For GaAs (zinc blende), we search for the strain along [001] under uniaxial stress that gives a mean nearest-neighbour distance of 2.489 Å, within 0.001 Å, using PBE as implemented in GPAW 26.7.0. We compute this quantity only at -3, -2, -1 and 0 %.

A first calculation at 0 % gives 2.498 Å.
With the current value too high, we turn to -1 %, because stretching a crystal usually moves its atoms apart. This run yields 2.494 Å.
From a linear estimate, the target lies at about -2.3 %. The nearest setting we can use is -2 %, and it yields 2.492 Å.
The straight line through the two most recent points crosses the target at roughly -3.5 %. Running at -3 %, as close as the settings allow, gives 2.489 Å.
With this value inside the tolerance around the target of 2.489 Å, the search concludes.

The following table collects every run in the order we carried it out.

| strain (%) | mean nearest-neighbour distance (Å) |
|---|---|
| 0 | 2.498 |
| -1 | 2.494 |
| -2 | 2.492 |
| -3 | 2.489 |